**Identification of a crystal with a given Fermi velocity among crystals that contain cadmium**

The question addressed was which of 8 crystals that contain cadmium attains a Fermi velocity of 12.826 ×10⁵ m/s, within 0.500 ×10⁵ m/s. The Fermi velocity was calculated successively for single candidates, using r2SCAN+D3(BJ) with GPAW. The candidates are listed below together with their volume per atom, taken from earlier calculations.

| candidate | volume per atom (Å³) |
|---|---|
| CdSe (rock salt) | 22.479 |
| ZnCd (WC type) | 17.504 |
| Cd2AgAu (Heusler) | 18.319 |
| Cd2BiCl (R3m) | 33.646 |
| Cd2Si (antifluorite) | 21.549 |
| CdAg (CsCl type) | 18.251 |
| SrCd (CsCl type) | 32.082 |
| LiCd2Ge (F-43m) | 18.889 |

Earlier results for crystals that contain cadmium show that those with a larger volume per atom mostly have a lower Fermi velocity. This is used to guide the choice of candidates.

A first calculation for LiCd2Ge gave 10.043 ×10⁵ m/s.

A result below the target was obtained, so ZnCd was selected, having a smaller volume per atom of 17.504 Å³. The calculation gave 12.739 ×10⁵ m/s.

The target of 12.826 ×10⁵ m/s is thus met within the tolerance, and the search is concluded after two runs.